The task is to find, among 8 crystals with the wurtzite structure, a crystal whose band gap is 1.87 eV within 0.10 eV. Each candidate is calculated in turn with rVV10, using VASP.

For each candidate the volume per atom has been calculated before, and the values are listed in the table.

<table>
<tr><th>candidate</th><th>volume per atom (Å³)</th></tr>
<tr><td>GaP</td><td>21.123</td></tr>
<tr><td>GeSe</td><td>29.832</td></tr>
<tr><td>BN</td><td>6.029</td></tr>
<tr><td>InP</td><td>26.740</td></tr>
<tr><td>ZnS</td><td>20.357</td></tr>
<tr><td>AlP</td><td>21.015</td></tr>
<tr><td>BP</td><td>11.872</td></tr>
<tr><td>AlN</td><td>10.729</td></tr>
</table>

In earlier results for crystals with the wurtzite structure, those with a larger volume per atom have mostly had a smaller band gap, so we choose candidates with this in mind.

1. The search opens with InP, which gives 0.26 eV.
2. To bring the value up, we move to ZnS, whose volume per atom of 20.357 Å³ is smaller. Its result is 1.81 eV.

This is the crystal that meets the target of 1.87 eV, and we stop after two runs.